Worked solution: matching the mean nearest-neighbour distance of FeRh (CsCl type) by choice of thickness of a film with (110) faces

Question: for which thickness of a film with (110) faces is the mean nearest-neighbour distance of FeRh (CsCl type) equal to 2.5371 Å, within 0.0010 Å? I settle it with calculations at the PET-OMat-S level in UPET. Only the following settings can be computed: 4.3, 6.4, 8.5 and 10.6 Å.

At 8.5 Å I obtain 2.5581 Å. This is too high, and one run does not tell me which way to go, so I try 10.6 Å. It gives 2.5625 Å. The last step went the wrong way, so I try 4.3 Å on the other side. It gives 2.5367 Å. That is close enough to the target of 2.5371 Å, and I stop.